We looked for the thickness of a film with (110) faces that brings the electron affinity of AlAs (zinc blende) to 4.149 eV, with a tolerance of 0.008 eV, using PBE+D3(BJ) in CP2K. Only the settings 4.1, 8.1, 12.2 and 16.2 Å were possible for the runs.

At 4.1 Å, the result is 3.613 eV. The value from the first run, at the extreme setting, was too low. With only one direction left to go, we moved on to 8.1 Å. This run gave 4.059 eV. Since the last step helped but did not reach the target, we continued to 12.2 Å, which gives 4.133 eV. We moved in the right direction, just not far enough. Going on to 16.2 Å gives 4.154 eV. That is within the tolerance, so the search stops here.